I looked for a crystal among 15 crystals that contain lithium with an elastic constant C12 of 46.4 GPa within 4.0 GPa, calculating one candidate at a time with PET-OMat-S in UPET 0.3.1.

The mean nearest-neighbour distance for each candidate, from earlier calculations:

```
candidate,structure,mean nearest-neighbour distance (Å)
Li2Cu2MoS4,I-42m,2.342
Li4InAgGe2,R-3m,2.701
KNaLi2Se2,P4mm,2.813
LiCeBi,half-Heusler,2.979
Li3Ti2Ir3B,R3m,2.171
SrLi2PbH6,P4/mmm,2.042
LiAl2AuPd4,R-3m,2.586
Li2AgBi,Heusler,2.924
LiBiTe2,I4_1/amd,3.106
LiVTe2,R-3m,2.830
Li2MoGeO6,R-3,1.926
LiAgPd2,Heusler,2.721
LiTaN2,R-3m,1.933
Li3AuCl4,I4/mmm,2.579
Li4CuAgBi2,R3m,2.846
```

In earlier results for crystals that contain lithium, the elastic constant C12 was mostly lower where the mean nearest-neighbour distance was larger. I took this as the guide for the search.

I started with LiBiTe2. Its elastic constant C12 comes out as 12.4 GPa. The result is below the target, so I took Li4InAgGe2, with a smaller mean nearest-neighbour distance of 2.701 Å. It gives 29.3 GPa. A straight line through the last two results puts the target at a mean nearest-neighbour distance of about 2.291 Å. Of those left, Li2Cu2MoS4 comes nearest (2.342 Å), and it gives 32.1 GPa. Since the value is too low, the next choice is Li3Ti2Ir3B, whose mean nearest-neighbour distance is smaller at 2.171 Å. The result is 102.0 GPa. No crystal was found. Given the results so far and the rule that set the order of the search, the window for the mean nearest-neighbour distance is 2.171 Å to 2.342 Å. None of the remaining candidates lies in that window. The closest result: Li2Cu2MoS4, with 32.1 GPa.